Our goal is a lattice parameter a of 4.273 Å for SiO2 (rutile), within 0.008 Å, and the setting we can change is the share of Si replaced by Se. We find it by running SevenNet-0+D3(BJ) calculations in SevenNet. The settings available to us are limited to 0, 6.25, 12.5 and 25 %, so the search has to stay within these values.

We begin at 25 %. This first run gives 4.363 Å. With 6.25 %, the next run gives 4.236 Å. We chose this setting because the first run, made at one end of the range, gave a value that was too high, which leaves only the settings on one side. If we draw a straight line through the last two results, it meets the target at roughly 11.7 %. We take the closest available setting, 12.5 %, and get 4.273 Å. That result lies within the tolerance, and we can stop here. The search took three runs.